We seek, among 14 crystals of space group P4/mmm, one whose volume per atom is 31.4 Å³ within 1.0 Å³, calculating the volume per atom of one candidate at a time with PBE in VASP 6.6.1.

The mean atomic mass of each candidate is already known:

| candidate | mean atomic mass (u) |
|---|---|
| K3Ge | 47.5 |
| NaBI4 | 90.2 |
| Cs2NdSe | 122.3 |
| Al2Ge3B3N | 35.4 |
| PtB5 | 41.5 |
| YPdCl5 | 53.2 |
| AlAs4 | 65.3 |
| GaSeS2 | 53.2 |
| Al3CoNi2 | 42.9 |
| MgReP3 | 60.7 |
| GaSi2S2 | 38.0 |
| Y2MgC2 | 45.2 |
| Sc2B5F | 20.4 |
| Cu3Pd | 74.3 |

Among crystals of space group P4/mmm, a higher mean atomic mass has mostly gone with a larger volume per atom in earlier results. The choice of candidate follows this trend.

1. The first candidate is K3Ge. Its volume per atom: 42.0 Å³.
2. Too high. Next candidate, lower in mean atomic mass: Sc2B5F (20.4 u), with 11.8 Å³.
3. Linear estimate from the last two results: mean atomic mass about 38.0 u. Closest remaining candidate: GaSi2S2, at 38.0 u. Result: 32.0 Å³.

The result matches the target 31.4 Å³, so this is the crystal looked for. The search stops after three runs.